At which share of Pd replaced by Au does the volume per atom of Cu2AgPd3Sn2 (Pm) reach 17.33 Å³? A deviation of 0.10 Å³ is allowed. The runs use PBE in GPAW 26.7.0. The settings at which a calculation may be performed are restricted to 0, 33.3, 66.7 and 100 %.

The first result is 16.35 Å³. It comes from the run at 0 %.
An end setting was tried first, and the value was too low. The remaining settings all lie on one side of it. Next comes 33.3 %, which gives 16.95 Å³.
A linear estimate puts the target near 54 %. The nearest setting available is 66.7 %. There the result is 17.55 Å³.
No setting meets the target of 17.33 Å³. The target lies between the results for 33.3 % and 66.7 %. These two settings are neighbours. Neither result is within the tolerance. The closest is 66.7 %, at 17.55 Å³. A straight line between the two results reaches 17.33 Å³ at about 54 %.

Below is a summary of all runs. They follow the order in which they were carried out.

| share replaced (%) | volume per atom (Å³) |
|---|---|
| 0 | 16.35 |
| 33.3 | 16.95 |
| 66.7 | 17.55 |